# Search over share of Ti replaced by Cr for the mean nearest-neighbour distance of TiN (rock salt)

The question was at which share of Ti replaced by Cr the mean nearest-neighbour distance of TiN (rock salt) reached 2.0960 Å, within 0.0030 Å. It was answered with PBEsol calculations in the unnamed code. Runs were available for 0, 25, 50 and 75 %, and only for these.

The run at 75 % came first and yielded 2.0591 Å.

The first run used a setting at one end of the range and gave a value that was too low. The search therefore moved to the only side left and tried 50 %, which gave 2.0659 Å.

The last step went the right way but not far enough, so 25 %, further on, was run next. It gave 2.0871 Å.

A further step in the same direction, to 0 %, gave 2.1021 Å.

Between the neighbouring settings 0 % and 25 %, the results bracketed the target of 2.0960 Å, yet neither lay within the tolerance. The nearer of the two was 0 %, at 2.1021 Å. Interpolating in a straight line gave about 10 % for the target.

The runs described above are listed below in the order in which they were carried out.

| share replaced (%) | mean nearest-neighbour distance (Å) |
|---|---|
| 75 | 2.0591 |
| 50 | 2.0659 |
| 25 | 2.0871 |
| 0 | 2.1021 |